## Screening crystals of space group Cm that contain tellurium for a target band gap

Of 10 crystals of space group Cm that contain tellurium, which reaches a band gap of 2.37 eV (tolerance 0.05 eV)? Each candidate is calculated in turn with HSE06@PBE in GPAW 26.7.0. The structures used here were first relaxed with PBEsol. Each candidate's mean atomic mass is already available:

| candidate | mean atomic mass (u) |
|---|---|
| MgZn3Hg2Te6 | 115.60 |
| Cd4TeS3 | 84.18 |
| Zn3Sn2Te4Se | 102.29 |
| MgCd2Te2Se | 97.22 |
| MgZnTe2 | 86.22 |
| Zn4Be2TeSe3S2 | 59.01 |
| Cd5PbTeSe3S2 | 99.82 |
| Mg4TeSe3 | 57.72 |
| ZnBe2CdTe3Se | 82.20 |
| ZnCd5TeSe5 | 95.82 |

For crystals of space group Cm that contain tellurium, mean atomic mass and band gap have mostly moved in opposite directions in earlier results: a higher mean atomic mass, a smaller band gap. Candidates are picked accordingly.

For MgZn3Hg2Te6, calculated first, the result is 1.23 eV. Being below the target, this result points to a crystal with a lower mean atomic mass. Cd4TeS3, whose mean atomic mass is 84.18 u, gives 1.20 eV. Cd4TeS3 does not follow the rule of thumb: its result is further from the target. Other factors besides the mean atomic mass play a part. A lower mean atomic mass should raise the result. Candidate Mg4TeSe3 (57.72 u) gives 2.81 eV. A linear estimate through the last two points gives a mean atomic mass of about 64.95 u. Candidate Zn4Be2TeSe3S2 (59.01 u) is nearest and gives 2.35 eV. That matches the target within tolerance. The search ends with this crystal.